The strain normal to the plane of RuSi (P2_13) should reach -2.0 % within 0.3 %. The biaxial strain in the (001) plane is varied to find the point. Method: CHGNet 0.3.0, program: the chgnet package. Calculations can be done for -1.5, -0.75, +0.75 and +1.5 % and for no other settings.

At +1.5 %, the first calculation gives -3.2 %. A crystal that is stretched in a plane usually gets thinner across it. The value so far is too low. So +0.75 % is tried next. It gives -1.9 %. This lies within the tolerance. The search ends. Interpolation between the runs puts exactly -2.0 % at about +0.808 %.